**Biaxial strain in the (0001) plane needed for a given density in ScInN2 (P3m1)**

Runs with PBEsol in the unnamed plane-wave code are used to find the biaxial strain in the (0001) plane at which ScInN2 (P3m1) reaches a density of 5.38 g/cm³. A deviation of up to 0.01 g/cm³ is accepted. Runs are possible only at -3, -2, -1 and 0 %.

A run at 0 % comes first. It gives 5.29 g/cm³.
So far the result is too low. Since stretching a crystal usually lowers its density, the next run uses −2 %. The result is 5.38 g/cm³.
This is within the tolerance of the target, 5.38 g/cm³. The search ends here, after two runs.